The question was which of 12 crystals that contain chromium reaches a volume per atom of 11.44 Å³ within 0.02 Å³, and we answered it by calculating one candidate at a time with MEAM in LAMMPS 22 Jul 2025.

We already had the mean atomic mass of each candidate, listed here.

| candidate | mean atomic mass (u) |
|---|---|
| Cr2Fe2Ni (Fmm2) | 55 |
| CrCo3 (R-3m) | 57 |
| CrFe2CoNi8 (P4/mmm) | 58 |
| Cr5Co (Cmmm) | 53 |
| Cr5Ni (Cmmm) | 53 |
| CrFe2Co2Ni7 (P-4m2) | 58 |
| CrFeNi2 (Pmmm) | 56 |
| CrFe3 (Fm-3m) | 55 |
| CrNi3 (R-3m) | 57 |
| Cr3Fe (Fm-3m) | 53 |
| CrNi3 (P-6m2) | 57 |
| CrNi3 (I4/mmm) | 57 |

In earlier results for crystals that contain chromium, the volume per atom was mostly smaller where the mean atomic mass was higher. The search uses this as a guide.

The first candidate is CrNi3 (R-3m), whose volume per atom comes out as 11.20 Å³. Since the result is too low, we chose Cr2Fe2Ni, whose mean atomic mass is lower at 55 u, and obtained 11.69 Å³. The last two results, taken on a straight line, call for a mean atomic mass near 56 u, and the best match remaining, CrFeNi2 with 56 u, gives 11.44 Å³. That is close enough to the target, 11.44 Å³, and the search ends with this crystal after three runs.